Among 8 crystals of space group R3m, we seek one with a maximum zone-centre phonon frequency without LO shift of 180 cm⁻¹ to within 20 cm⁻¹, calculating the maximum zone-centre phonon frequency without LO shift with PET-OMat-S in UPET 0.3.1 for one candidate at a time. Previously computed values of the bulk modulus are collected for all candidates in the following table.

| candidate | bulk modulus (GPa) |
|---|---|
| TiNbMoC2 | 225.1 |
| GaIn4Sb5 | 39.0 |
| Ge3Sn2Pb2C | 44.9 |
| GaBAsN | 129.3 |
| Nb3Co7W3 | 224.6 |
| Al2NiCu | 118.6 |
| NaSbSeS | 37.9 |
| AgPd3Sn | 100.3 |

Earlier results for crystals of space group R3m indicate that those with a higher bulk modulus mostly also have a higher maximum zone-centre phonon frequency without LO shift, and this trend guides the choice of candidates.

TiNbMoC2 is calculated first and gives 625 cm⁻¹. Since the result lies above the target, the next candidate should have a lower bulk modulus. The choice is Al2NiCu (118.6 GPa), giving 371 cm⁻¹. From a linear estimate through the last two points, the target should lie at a bulk modulus of approximately 38.5 GPa. We therefore calculate GaIn4Sb5 (39.0 GPa), the nearest remaining candidate, obtaining 191 cm⁻¹. The target is reproduced within the tolerance, and this crystal is accordingly selected.